Finding the pressure that gives NbSiAs (P4/nmm) a set basal-plane Drude plasma energy

We calculate the basal-plane Drude plasma energy of NbSiAs (P4/nmm) with r2SCAN in the unnamed plane-wave code at several values of the pressure until it equals 2.221 eV within 0.008 eV. The calculations can be run at 0, 2, 4 and 6 GPa and at no other setting.

First, at 6 GPa, the result is 2.302 eV. With the extreme setting the value is too high, which leaves settings on one side only. 2 GPa comes next and gives 2.248 eV. Drawing a straight line through the last two results gives roughly 0.0 GPa. The closest setting, 0 GPa, yields 2.206 eV. No setting meets the tolerance. 0 GPa and 2 GPa are neighbours whose results bracket 2.221 eV, and the closer one is 0 GPa (2.206 eV). Linear interpolation puts the target near 0.7 GPa.